Using PET-OMat-S in UPET, we calculated the elastic constant C11 for one candidate at a time in order to find which of 15 crystals of two elements reaches 204.2 GPa within 10.0 GPa.

For reference, the previously calculated mean nearest-neighbour distance of each candidate is given in the table.

```
candidate   structure  mean nearest-neighbour distance (Å)
Sr4As3          I-43d                               3.1464
Mn3Ga           Pm-3n                               2.3321
CeS         rock salt                               2.8472
SnS2             Pa-3                               2.6167
PdSi2        fluorite                               2.5122
Ta3Al5         P4/mmm                               2.7748
Co7Cu          P4/mmm                               2.4805
Al2Au       CdI2 type                               2.6908
Fe4Pd          I4/mmm                               2.5075
Ru3Si2          P-6m2                               2.4513
Nb8Cr          I4/mmm                               2.7862
Zr8N5           P-4m2                               2.2381
LaPb3      Cu3Au type                               3.5232
Fe3Sn           Fm-3m                               2.6020
Ta5C6        P6_3/mcm                               2.2050
```

For crystals of two elements, previous calculations indicate that those with a larger mean nearest-neighbour distance mostly have a lower elastic constant C11, and the next candidate was chosen on this basis. For the first candidate, Ru3Si2, the calculation gave 270.2 GPa. To lower the value, a candidate with a larger mean nearest-neighbour distance was selected. SnS2, with 2.6167 Å, gave 89.1 GPa. Joining the last two results by a straight line gives a mean nearest-neighbour distance of approximately 2.5116 Å for the target. The candidate nearest to this, PdSi2 (2.5122 Å), returned 144.7 GPa. With the result below the target, the search moved to Co7Cu, whose mean nearest-neighbour distance is smaller at 2.4805 Å, and obtained 243.8 GPa. With the result above the target, the search moved to Fe4Pd, whose mean nearest-neighbour distance is larger at 2.5075 Å, and obtained 212.5 GPa. This crystal thus satisfies the target of 204.2 GPa and concludes the search.